In-plane stress of GaBP2 (R3m) as a function of biaxial strain in the (0001) plane

Which biaxial strain in the (0001) plane gives GaBP2 (R3m) an in-plane stress of 1.754 GPa, within 0.400 GPa? This is found by calculation, with PBE in VASP. The choice is restricted to -1.6, -0.8, +0.8 and +1.6 %.

First run at +1.6 %: the result is 3.467 GPa. The value so far is too high. Since more stretching needs more tensile stress, the next setting is +0.8 %, on the side this points to. It gives 1.792 GPa. That meets the target of 1.754 GPa within the tolerance, so no further runs are needed.